Finding a crystal with the wanted minimum direct gap among crystals that contain aluminium

Out of 14 crystals that contain aluminium, I wanted one whose minimum direct gap came to 3.69 eV within 0.10 eV. I ran PBE calculations in Quantum ESPRESSO, one candidate after another. All structures had been relaxed with PBEsol first, and the calculations here were done on those. Each candidate's mean atomic mass was known in advance and is given here.

```
candidate   structure  mean atomic mass (u)
Al2GaN3          P3m1                  27.6
Sr2TaAlO6        C2/m                  47.9
AlGaIn2S6          P1                  51.9
Al2InN3            Cm                  35.1
YSc2Al3N6          C2                  28.7
YScAl2O6       P2_1/c                  28.4
AlGa3AsP3         R3m                  50.5
Al2SiGeO7          Cm                  24.2
ScAlGaInN4       P2/m                  39.1
Y2Al3N5        I4/mmm                  32.9
ScAl4GaN6          Cm                  25.6
Al2GaInS6       P-3m1                  43.1
Al2CS            P3m1                  24.5
Al2GaIn4P7        R3m                  57.1
```

Among crystals that contain aluminium, earlier results showed mean atomic mass and minimum direct gap mostly moving in opposite directions: a higher mean atomic mass usually meant a smaller minimum direct gap. This guided the choice.

My first pick was AlGa3AsP3, with a result of 1.45 eV. That was too low, so I took a crystal with a lower mean atomic mass next: YScAl2O6, with a mean atomic mass of 28.4 u. It gave 3.36 eV. A linear estimate from the previous two results put the target at a mean atomic mass near 24.6 u. Next was Al2CS, whose mean atomic mass of 24.5 u was the closest left, and it came out at 2.24 eV. The step to Al2CS led away from the target, against expectation, so the mean atomic mass did not tell the whole story. The search continued. Since the value was too low, I went for Al2SiGeO7, with a lower mean atomic mass of 24.2 u. It came out at 3.59 eV. Since that was close enough to 3.69 eV, this crystal was the one sought.